# Determination of the strain along [1-100] under uniaxial stress required for a target minimum direct gap in Al4AsP3 (R3m)

The minimum direct gap of Al4AsP3 (R3m) was calculated with VASP at the r2SCAN+D3(BJ) level for several values of the strain along [1-100] under uniaxial stress, until a value of 2.531 eV was reached within 0.007 eV. Prior to these calculations, all structures were relaxed at the PBE level. Only the settings -3, -2, -1 and 0 % could be sampled in the calculations.

At -1 %, a value of 2.581 eV was obtained.
As the result exceeded the target and one run does not indicate the direction, a second calculation was performed at -3 %, yielding 2.472 eV.
A straight line through the last two runs reaches the target at about -1.9 %. The nearest available setting, -2 %, gave 2.530 eV.
This result agrees with the target within the tolerance, so that no further runs were required.